## Tuning the density of Si3SnO8 (Cmmm) by biaxial strain in the (001) plane

The question is at which biaxial strain in the (001) plane the density of Si3SnO8 (Cmmm) reaches 4.86 g/cm³, within 0.01 g/cm³. I answer it with rigid-ion Morse calculations in LAMMPS 22 Jul 2025. The protocol allows runs at -1, 0, +1 and +2 % and at no other settings.

At 0 %, the first calculation yields 4.98 g/cm³. So far the value is too high. It is known that stretching a crystal usually lowers its density. I therefore choose +1 % as the next setting and obtain 4.92 g/cm³. I estimate the target at about +2.0 % with a straight line through the previous two runs. Running at +2 %, the nearest setting, I obtain 4.86 g/cm³. That meets the target of 4.86 g/cm³ within the tolerance, and the search ends after three runs.

The following table records each of the runs above, in the order in which they were made.

| strain (%) | density (g/cm³) |
|---|---|
| 0 | 4.98 |
| 1 | 4.92 |
| 2 | 4.86 |